For Ge2N2O (Cmc2_1), the strain along [001] under uniaxial stress is changed until the mean nearest-neighbour distance is 1.805 Å, within 0.001 Å. All runs are done with PBE in VASP 6.6.1. Only the values -1.2, 0, +1.2 and +2.4 % can be sampled in the calculations.

The first run, at +2.4 %, gives 1.810 Å.

The last value was too high. It is known that stretching a crystal usually moves its atoms apart. This points to 0 % as the next setting. The run gave 1.805 Å.

The value is within the tolerance. No further runs are needed. The search took two runs.